At what biaxial strain in the (010) plane does the in-plane stress of NbW3S8 (Pmm2) come to -2.3 GPa, within 0.2 GPa? This is settled by calculations with tblite 0.8.0 using GFN1-xTB. It should be kept in mind that the available settings are limited to -1, -0.5, +0.5 and +1 %.

The opening run is made at -0.5 % and returns -1.0 GPa. The result so far was too high, and since more stretching needs more tensile stress, the next run used -1 %, which gave -2.2 GPa. As this result falls within the tolerance around the target of -2.3 GPa, the search stopped at this point.